**Search over biaxial strain in the (0001) plane for a target volume per atom in AlGaIn2O6 (R3)**

Calculations with PBEsol in the unnamed code serve to locate the biaxial strain in the (0001) plane at which AlGaIn2O6 (R3) reaches a volume per atom of 10.96 Å³, within 0.01 Å³. The available settings were limited to 0, +0.8, +1.6 and +2.4 %.

With the setting at 0 %, the first result is 10.87 Å³.

With the value too low, the choice of the next setting follows from the fact that stretching a crystal usually gives it more volume. It is +1.6 %, with a result of 11.06 Å³.

Linear estimation from the last two runs gives about +0.76 %. At +0.8 %, the closest setting available, the result is 10.96 Å³.

That result lies close enough to 10.96 Å³, so no further run is needed.

Below, the runs are collected in the order in which they were performed.

| strain (%) | volume per atom (Å³) |
|---|---|
| 0 | 10.87 |
| 1.6 | 11.06 |
| 0.8 | 10.96 |